Matching a Young's modulus specification within crystals that contain phosphorus

Using MACE with MACE-MPA-0, 9 crystals that contain phosphorus are screened one at a time for a Young's modulus of 86.2 GPa, within 2.0 GPa.

Known values of the formation energy, from earlier calculations, are as follows.

\begin{tabular}{lrr}
\hline
candidate & structure & formation energy (eV/atom) \\
\hline
Al3GaP2N2 & Pm & -0.6631 \\
Al6As5P & P3m1 & -0.5050 \\
Ga5Sb2As2P & Cm & -0.2662 \\
AlIn2P3 & P3m1 & -0.3362 \\
Al3Ga3As2P4 & Cm & -0.4882 \\
Ga6As5P & P3m1 & -0.3599 \\
In7As2P5 & R3m & -0.2311 \\
TaV2MoP4 & P-6m2 & -0.7791 \\
Si3GeP4SeO & P1 & -0.4639 \\
\hline
\end{tabular}

Guided by earlier results for crystals that contain phosphorus, where a higher formation energy mostly came with a lower Young's modulus, the search picks candidates accordingly.

A first calculation for Ga6As5P returns 88.7 GPa.

Next, AlIn2P3, picked for its higher formation energy of -0.3362 eV/atom because the last value was too high. It returns 87.2 GPa.

This is the crystal the search was looking for, so it ends here.